We seek the pressure at which ZnSnO2 (P4mm) has a lattice parameter a of 3.8450 Å, to within 0.0050 Å, and determine it with PET-OMat-S+D3(BJ) calculations in UPET. Only a discrete set of settings can be examined here, namely 0, 1, 2 and 4 GPa.

The search starts at 0 GPa, where the calculation gives 3.8750 Å.

The value so far is too high. Since pressure usually shortens the lattice parameters, the next setting lies on the side that corrects this, and it is 1 GPa. It gives 3.8718 Å.

This is closer, but not yet close enough. Going further in the same direction, to 2 GPa, we obtain 3.8619 Å.

The last two runs, joined by a straight line, point to roughly 3.7 GPa. At 4 GPa, the nearest available setting, the result is 3.8344 Å.

The search ends without a setting that meets the tolerance. The neighbouring settings 2 GPa and 4 GPa give results on either side of 3.8450 Å, and of these 4 GPa comes closest, with 3.8344 Å. Interpolating linearly between them places the target at about 3.2 GPa.